Which of the crystals that contain zinc has the wanted formation energy?

The task is to find which of 12 crystals that contain zinc has a formation energy of -0.77 eV/atom, within 0.09 eV/atom. The formation energy is calculated one candidate at a time with SevenNet-0 in SevenNet 0.13.0.

Before starting, we already had the mean atomic mass for all candidates, given in the following table.

| candidate | mean atomic mass (u) |
|---|---|
| MgZnCd2S4 (R3m) | 55.34 |
| MgZnSiSe4 (C2/m) | 61.95 |
| Mg5ZnO6 (Cmmm) | 23.57 |
| ZnInNiSn (P3m1) | 89.40 |
| MgZnF4 (P-42_1m) | 27.61 |
| Ca3ZnO4 (Pm-3m) | 31.20 |
| Zn3CdO4 (P-43m) | 46.57 |
| Mg4Zn3O7 (R-3m) | 28.95 |
| ZnS (P6_3mc) | 48.72 |
| CaMgZn2O4 (P-42m) | 32.39 |
| Zn3Sn2O5 (R3m) | 51.36 |
| ZnMoN2 (P-3m1) | 47.34 |

Among crystals that contain zinc, a higher mean atomic mass has mostly gone with a higher formation energy in earlier results. I used that to guide the choice.

The search begins with Ca3ZnO4. Its formation energy is -2.53 eV/atom.

The value is too low. Going to a higher mean atomic mass leads to MgZnSiSe4 at 61.95 u, which gives -0.54 eV/atom.

A linear estimate from the last two runs gives a mean atomic mass of roughly 58.40 u. The nearest crystal still available is MgZnCd2S4 (55.34 u), with a result of -0.86 eV/atom.

This is close enough to the target of -0.77 eV/atom, so the search ends here, after three runs.